Finding the thickness of a film with (010) faces at which Zr3TiN2 (Amm2) has the required density of states near the Fermi level

For Zr3TiN2 (Amm2), the thickness of a film with (010) faces that gives a density of states near the Fermi level of 0.840 states/eV per atom, within 0.007 states/eV per atom, is sought here with PBE in the unnamed plane-wave code. Calculations can be carried out only at the following settings: 3.8, 7.7, 11.5 and 15.4 Å.

The first run, at 3.8 Å, gives 0.912 states/eV per atom.

With the first run at the end of the available range and its result too high, all remaining candidates lie on one side. 7.7 Å is tried next and gives 0.911 states/eV per atom.

The last step went the right way but not far enough, so the next run is at 11.5 Å, further on. It gives 0.843 states/eV per atom.

Here the result falls within the tolerance, which concludes the search.